Search over strain along [001] under uniaxial stress for SrCaVO4 (I4mm). Goal: mean nearest-neighbour distance = 2.027 Å within 0.001 Å. Runs: PBEsol, Quantum ESPRESSO 7.5. Runs are available only at -2.4, -1.6, -0.8 and 0 %.

The first calculation, at −0.8 %, gives 2.033 Å.

Because stretching a crystal usually moves its atoms apart, a value that is too high calls for a step toward −1.6 %. Run at −1.6 %: 2.027 Å.

The result is close enough to 2.027 Å. Search ends.